We look for the strain along [100] under uniaxial stress at which W3Mo5 (Cmm2) has a density of 13.35 g/cm³. A result within 0.01 g/cm³ of this counts as a match. All runs use PET-OMat-S in UPET. Before we look for an answer, keep in mind that calculations can only be run at a fixed set of settings, namely 0, +1.2, +2.4 and +3.6 %.

Our first calculation is at 0 %, and the result is 13.43 g/cm³. The value so far is too high. We know that stretching a crystal usually lowers its density, so the next setting should lie on the side this points to. We try +2.4 %, which gives 13.28 g/cm³. The last two runs define a straight line, and that line reaches the target near +1.3 %. The closest setting on offer is +1.2 %. It gives 13.35 g/cm³. This is close enough to the target of 13.35 g/cm³, so the search ends after three runs.

The table below lists every run described above, in the order in which it was made.

| strain (%) | density (g/cm³) |
|---|---|
| 0 | 13.43 |
| 2.4 | 13.28 |
| 1.2 | 13.35 |